# Search over biaxial strain in the (11-20) plane for a target volume per atom of Cd5HgTe3S3 (P3m1)

It is to be determined at which biaxial strain in the (11-20) plane the volume per atom of Cd5HgTe3S3 (P3m1) is 31.332 Å³, with a tolerance of 0.050 Å³. PBE calculations in CP2K are used for this. The runs are limited to -1, 0, +1 and +2 %, and no other settings can be calculated.

A first run was made at 0 %, giving 31.589 Å³. With the value so far being too high, the search is moved towards −1 %, because stretching a crystal usually gives it more volume. This run gives 31.305 Å³. As the target is reached within the tolerance, the search is stopped. Two runs were made in all. By interpolation between the runs, a value of exactly 31.332 Å³ is expected at about −0.90 %.